# A survey of crystals of space group P-6m2 for a chosen density

Out of 11 crystals of space group P-6m2, we look for a crystal whose density comes to 10.2 g/cm³, allowing 0.3 g/cm³. Its density is computed candidate by candidate with SCAN in VASP 6.6.1.

The following table gives the known mean atomic mass of each candidate.

```
candidate  mean atomic mass (u)
TaMoN2                    76.23
KCdCO3F                   32.93
V2W3N5                    72.34
GaInN2                    53.14
NaMg14Ta                  34.01
Sc2AlInO6                 32.77
TaRuN2                    77.51
InAsS2                    63.47
Co3Rh                     69.93
ZnCdAsCl                  72.04
Ni2SbAs                   78.52
```

Since earlier results for crystals of space group P-6m2 show that a higher mean atomic mass mostly goes with a higher density, the mean atomic mass of each candidate serves as a guide in choosing which one to try.

1. We start with GaInN2, for which the calculation gives 6.7 g/cm³.
2. Being below the target, the result points toward a higher mean atomic mass, so we calculate Co3Rh (69.93 u) and find 10.1 g/cm³.

Because this result meets the target of 10.2 g/cm³ within the tolerance, this crystal is the one the search was after.